The task is to find the pressure at which Ta2O5 (I4/mmm) has a lattice parameter a of 5.2194 Å, to within 0.0020 Å. Each run uses PBEsol in VASP 6.6.1. Runs can only be done at 0, 2.5, 5 and 10 GPa. Nothing in between is available.

At 0 GPa, the first calculation yields 5.2511 Å. We know that pressure usually shortens the lattice parameters. With the value so far too high, the next setting to try is 5 GPa. It gives 5.2282 Å. The target is still ahead in the same direction. At 10 GPa, the result is 5.2194 Å. This meets the tolerance, which ends the search after three runs.

All runs from this section appear below in the order of calculation.

```
pressure (GPa)   a (Å)
0               5.2511
5               5.2282
10              5.2194
```